# A screen of crystals of three elements by band gap

The question is which of 11 crystals of three elements has a band gap of 5.10 eV, within 0.06 eV. The band gap is calculated with HSEsol in VASP, one candidate at a time. Structural relaxation preceded these calculations and used r2SCAN.

The table gives the known mean atomic mass of every candidate.

\begin{tabular}{lr}
\hline
candidate & mean atomic mass (u) \\
\hline
Al3Ga5C6 (Pm) & 35.83 \\
GaBP2 (R3m) & 35.62 \\
Sc5InN6 (Cmmm) & 35.30 \\
La2AsN (Fd-3m) & 91.69 \\
NaNbO3 (C2/c) & 32.78 \\
In2TeO2 (I4/mmm) & 77.85 \\
Sn2TeSe (P4/mmm) & 111.00 \\
CsLi2Sb (Heusler) & 67.14 \\
Hf3Ti3Si4 (Amm2) & 79.14 \\
GaIn2As3 (P3m1) & 87.35 \\
Ba3AsN (Pm-3m) & 100.18 \\
\hline
\end{tabular}

For crystals of three elements, earlier results link a higher mean atomic mass with a smaller band gap in most cases, which indicates where to look next. Calculation starts with In2TeO2, whose band gap comes out at 0.00 eV. This is too low, so a crystal with a lower mean atomic mass is next: NaNbO3, with 32.78 u. It gives 5.14 eV. With this result the crystal sought is found, and no further candidates are examined.